The task is to find the share of S replaced by Se at which ZnS (rock salt) has a volume per atom of 17.389 Å³, to within 0.200 Å³. The calculations use HSE06 in the unnamed code. The available settings are 0, 16.7, 50, 83.3 and 100 %, and no others can be used for a run.

At 50 %, the starting point, the result is 17.707 Å³. We are above the target and need a second point to find the direction. At 83.3 % the result is 18.530 Å³. Since the result moved away from the target, we try the other side at 16.7 %, which gives 16.804 Å³. Between 16.7 % and 50 % there is no further setting to try, and neither of them comes within the tolerance of the target, even though 17.389 Å³ lies between their results. The closer one is 50 %, giving 17.707 Å³. Drawing a straight line between the two results, the target is reached at about 38 %.

The following table summarises the runs discussed so far, from first to last.

| share replaced (%) | volume per atom (Å³) |
|---|---|
| 50 | 17.707 |
| 83.3 | 18.530 |
| 16.7 | 16.804 |